To find, among 9 crystals of space group Pm, the one with a band gap of 1.179 eV, within 0.050 eV, I calculated the candidates one by one using WC in PySCF. For the structures, I took the ones previously relaxed with r2SCAN. The mean atomic mass, which did not need calculating, is given for each candidate in the table below.

```
candidate,mean atomic mass (u)
Al6As5P,47.3
Al3GaAs2P2,45.3
Al3GaSbAs2P,56.7
HfSi5N8,30.8
Al4In2As5P,61.9
In6As5P,91.2
AlIn5As5P,83.9
Al3GaSb2As2,68.0
AlInAg2Se4,84.2
```

The choice was guided by earlier results for crystals of space group Pm, where those with a higher mean atomic mass mostly have a smaller band gap.

1. My first choice was Al3GaSbAs2P, and its band gap turned out to be 0.619 eV.
2. Being too low, the result pointed to a crystal with a lower mean atomic mass. That was Al3GaAs2P2, at 45.3 u, with a result of 1.366 eV.
3. A straight line through the last two results puts the target at a mean atomic mass of about 48.2 u. Of the crystals left, Al6As5P comes nearest, at 47.3 u, and it gave 1.359 eV.

The short answer is that we did not find it. Everything we have computed points to a mean atomic mass between 47.3 u and 56.7 u, and the rule guiding the search says the same, yet no remaining candidate sits in that interval. Across all three runs, the result that came closest was that of Al6As5P, with 1.359 eV.